The target is a mean nearest-neighbour distance of 1.9091 Å for Si5PbC6 (P3m1), with a tolerance of 0.0006 Å. The setting varied is the biaxial strain in the (0001) plane. Each run uses PET-OMat-S in UPET 0.3.1. Calculations are available only at -3.6, -2.4, -1.2 and 0 %.

At 0 %, the first run gives 1.9120 Å. A result that is too high calls for a change of setting. The change is chosen because stretching a crystal usually moves its atoms apart. -1.2 % is taken next. It yields 1.9089 Å. The result matches the target of 1.9091 Å within the tolerance. No further run is needed.